# Searching point defects in crystals that contain gallium for a target defect formation energy

The question here is which of the 12 point defects in crystals that contain gallium comes to a defect formation energy of 9.6 eV, to within 0.3 eV. Calculations are done one candidate at a time, with PBEsol in Quantum ESPRESSO. For each candidate, the outward shift of the neighbours is already known from earlier calculations and is given here.

```
candidate   crystal structure                                             defect  mean outward shift of neighbours (Å)
Ga2InN3                  P3m1         In vacancy (site 2 of 2), cell of 35 atoms                                  0.05
Sc2AlGaO6                  R3          O vacancy (site 2 of 2), cell of 39 atoms                                 -0.07
GaIn2N3                  P3m1         Ga vacancy (site 2 of 2), cell of 35 atoms                                  0.51
GaAl3N4                 P-43m                       Al vacancy, cell of 31 atoms                                  0.21
LiGaPd2               Heusler                       Pd vacancy, cell of 31 atoms                                 -0.11
MgGa2O4                spinel                       Mg vacancy, cell of 27 atoms                                  0.12
Al2Ga3N5                   Cm  Al-on-Ga antisite (site 3 of 3), cell of 30 atoms                                 -0.05
MnGaCo2               Heusler                       Co vacancy, cell of 31 atoms                                 -0.09
GaIn3As2P2               Amm2        As vacancy (next to 4 In), cell of 31 atoms                                 -0.38
Al2GaInO6                  Cm         Al vacancy (4-fold site), cell of 29 atoms                                  0.29
AlGa4InN6                P3m1         Ga vacancy (site 4 of 4), cell of 35 atoms                                  0.21
Ga3InP4                   R3m         Ga vacancy (site 3 of 3), cell of 31 atoms                                 -0.12
```

Among point defects in crystals that contain gallium, a larger outward shift of the neighbours has mostly gone with a higher defect formation energy in earlier results. The search used this as a guide. The first candidate is the O vacancy in Sc2AlGaO6, with a defect formation energy of 5.5 eV. Too low. Moving to a larger outward shift of the neighbours, the search takes the Al vacancy in GaAl3N4, at 0.21 Å, which returns 9.5 eV. The search ends with this crystal, whose result is within the tolerance.